Search over pressure for Ga2TeSe (P-6m2). Goal: density = 5.83 g/cm³ within 0.03 g/cm³. Runs: PBEsol+D3, SIESTA. Runs are available only at 0, 1, 2, 3 and 4 GPa.

The first calculation, at 0 GPa, gives 5.30 g/cm³.

The result is too low, and pressure raises the density. That points to 1 GPa, which was run next and gives 5.46 g/cm³.

From a linear fit to the last two runs, target near 3.3 GPa. Closest setting 3 GPa gives 5.71 g/cm³.

A line through the last two results gives about 4.0 GPa. Nearest setting is 4 GPa, result 5.82 g/cm³.

That meets the tolerance. No further runs needed.